The question here is which biaxial strain in the (0001) plane sets the volume per atom of ZnS (P6_3mc) to 20.161 Å³, within 0.080 Å³, and we answer it with PBEsol calculations in GPAW. Calculations are possible at 0, +1.5, +3 and +4.5 % and at no intermediate or further settings.

Our first run uses 0 % and returns 19.198 Å³.
The value so far is too low. Since stretching a crystal usually gives it more volume, the next run moves to +3 %, which gives 19.988 Å³.
The last step goes the right way but not far enough, so we continue to +4.5 % and obtain 20.394 Å³.
The search ends without a match. Between +3 % and +4.5 % the results pass 20.161 Å³, but neither is close enough. The best of them is +3 %, which gives 19.988 Å³. Interpolating linearly between the two results gives roughly +3.6 % for the target.